The target is a volume per atom of 11.976 Å³ for BaCaTi2O6 (Amm2), with a tolerance of 0.010 Å³. The setting to be varied is the biaxial strain in the (001) plane. All runs use PET-MAD-S 1.6 in UPET. Only the settings -1.5, -1, -0.5 and 0 % can be computed. Values between them are not available.

At 0 %, the starting point, the value is 12.229 Å³.

The current value is too high. We recall that stretching a crystal usually gives it more volume. This points to −1 % as the next setting, and the calculation gives 12.060 Å³.

Drawing a straight line through the last two points, we expect the target near −1.50 %. The run at −1.5 %, the nearest setting, gives 11.978 Å³.

The result is close enough to 11.976 Å³. The search is complete after three runs.